# Zinc-doped crystals: search for a prescribed substitution energy

This section describes a search among 8 zinc-doped crystals for one whose substitution energy equals 0.520 eV, within 0.030 eV. Each candidate is calculated individually with LDA in Quantum ESPRESSO 7.5. The change in volume per atom of each candidate is known from earlier calculations and is listed below.

```
candidate   crystal structure                      defect  change in volume (%)
Al2SbAs                   R3m  Zn-doped, cell of 28 atoms                -0.713
GaIn5P6                    Pm  Zn-doped, cell of 24 atoms                -2.455
GaInN2                   P3m1  Zn-doped, cell of 36 atoms                -1.698
GaIn2AsP2                P3m1  Zn-doped, cell of 24 atoms                -0.427
Sc2Al2InN5                R3m  Zn-doped, cell of 40 atoms                 0.664
Al2InAsN2               I-4m2  Zn-doped, cell of 30 atoms                -2.384
LaNiBN                 P4/nmm  Zn-doped, cell of 32 atoms                 1.082
Ti4AlInC2               P-6m2  Zn-doped, cell of 32 atoms                -0.087
```

Earlier results for zinc-doped crystals show that those with a larger change in volume per atom mostly have a higher substitution energy. This relation is used to guide the choice of candidates.

For Zn-doped Sc2Al2InN5, the first crystal considered, the calculation gives 3.898 eV. As the result is too high, a candidate with a smaller change in volume per atom is taken next. For Zn-doped GaIn5P6 (-2.455 %), the calculation gives 0.509 eV. This is the crystal that was sought, and the search concludes here.